The density of PdRuSi (P-62m) depends on the biaxial strain in the (0001) plane. Using PBEsol in VASP 6.6.1, we search for the setting that brings it to 9.46 g/cm³, within 0.01 g/cm³. Each run must use one of the following settings: -1, 0, +1 and +2 %.

The run at 0 % serves as a starting point and gives 9.51 g/cm³. It is known that stretching a crystal usually lowers its density. With the present value too high, the search therefore continues with +1 %, and the result is 9.46 g/cm³. This agrees with the target of 9.46 g/cm³ within the tolerance, which concludes the search after two runs.